We want to find, among 9 crystals of two elements, one whose band gap is 5.33 eV to within 0.30 eV. Each candidate is calculated in turn with HSE06+D3(BJ)-ATM in the unnamed plane-wave code. All structures were first relaxed with PBE and then used as they were. Below we list the mean atomic mass of all candidates, which is already known.

```
candidate,mean atomic mass (u)
Li2O (antifluorite),10
ZnSe (P6_3mc),72
AlN (wurtzite),20
LaF3 (Pnma),49
SiO2 (C2),20
TaP (I4_1md),106
ZnTe (P6_3mc),96
TiO2 (I4_1/amd),27
InN (wurtzite),64
```

Since earlier results for crystals of two elements show that a higher mean atomic mass mostly goes with a smaller band gap, this trend serves as a guide in the search.

For ZnTe, the first candidate, the result is 2.08 eV.

Since the result is too low, we move to InN, whose mean atomic mass of 64 u is lower. Its result is 0.55 eV.

The result for InN moved away from the target, against the rule of thumb, so the mean atomic mass is evidently not all that matters. Being below the target, this points to a lower mean atomic mass, so we try Li2O at 10 u. It yields 6.57 eV.

The result is too high. Following the rule of thumb, we pick AlN, which has a higher mean atomic mass of 20 u, and obtain 5.39 eV.

This is the crystal we wanted, and the search ended after four runs.